### Screening crystals that contain zirconium for a target value of minimum direct gap

Among 16 crystals that contain zirconium, we look for one whose minimum direct gap comes to 2.16 eV within 0.10 eV, calculating the minimum direct gap with PBEsol in VASP 6.6.1 for one candidate after another. All structures had first been relaxed with r2SCAN, and the present calculations were carried out on these relaxed structures.

The table below lists the mean atomic mass, already known, for each of the candidates.

| candidate | structure | mean atomic mass (u) |
|---|---|---|
| Ba3Zr2S7 | I4/mmm | 68.24 |
| Zr3HfO8 | I4/mmm | 48.35 |
| BaZrO3 | cubic perovskite | 55.31 |
| PbZrO3 | P4mm | 69.28 |
| ZrSi2GeO8 | P3 | 29.00 |
| Ba3Zr2O7 | I4/mmm | 58.87 |
| BaSrZr2O6 | Pmm2 | 50.34 |
| BaZrO3 | I4/mcm | 55.31 |
| ZrIn2PbO6 | R32 | 62.41 |
| ZrSiC2 | P6_3mc | 35.83 |
| KLaZr2O6 | Pmm2 | 45.64 |
| CaZrO3 | P4mm | 35.86 |
| SrZrO3 | P4mm | 45.37 |
| ZrCoBi | half-Heusler | 119.71 |
| ZrSnO3 | P4mm | 51.59 |
| ZrHf2TiO8 | R3m | 52.01 |

Earlier results for crystals that contain zirconium show that those with a higher mean atomic mass mostly have a smaller minimum direct gap. This guides the choice among the candidates.

The first candidate is CaZrO3, whose minimum direct gap comes out as 3.74 eV. The value is above the target, and the next candidate is therefore Ba3Zr2S7, whose mean atomic mass of 68.24 u is higher. Its result is 0.73 eV. A linear estimate through the last two points gives a mean atomic mass of about 52.86 u for the target. The remaining candidate closest to this is ZrHf2TiO8, with 52.01 u, and the calculation gives 2.02 eV. Taking the last two results as lying on a straight line, one expects the target near a mean atomic mass of 50.25 u. We therefore calculate BaSrZr2O6, whose mean atomic mass of 50.34 u is the closest left, and obtain 3.45 eV. As the last result is too high, we move to ZrSnO3, whose mean atomic mass is higher at 51.59 u, and obtain 2.07 eV. This is the crystal that was sought, and the search ends here.